## GeO2 (rutile): finding the biaxial strain in the (001) plane that gives a chosen minimum direct gap

At which biaxial strain in the (001) plane does the minimum direct gap of GeO2 (rutile) come to 3.745 eV, within 0.008 eV? I answered this with PBE0 calculations in the unnamed code. The structures used here had already been relaxed with PBE. The settings are limited to 0, +0.8, +1.6 and +2.4 %, so any run has to use one of them.

The first run, at 0 %, gave 3.808 eV. My first run used a setting at one end of the available range, and its value was already too high. That left only the settings on one side, so I ran +1.6 % next, which gave 3.688 eV.

A straight line through the last two runs reaches the target at about +0.84 %. The nearest setting available is +0.8 %, and it gave 3.743 eV. Since this lies within the tolerance, no further runs were needed. The search took three runs in total.